At which biaxial strain in the (001) plane does the strain normal to the plane of NaMgAs (P4/nmm) reach 0.67 %, within 0.10 %? PET-OMat-S calculations in UPET 0.3.1 answer this. Runs can be done only at -2, -1, +1 and +2 %.

Starting point: +1 %, giving -0.63 %. So far the result is too low, and a crystal that is stretched in a plane usually gets thinner across it. The search therefore moves to -2 % and obtains 1.18 %.

A straight line through the last two results points to roughly -1.2 %. We take -1 %, the nearest setting available, and get 0.60 %. The result is close enough to 0.67 %, and the search ends here.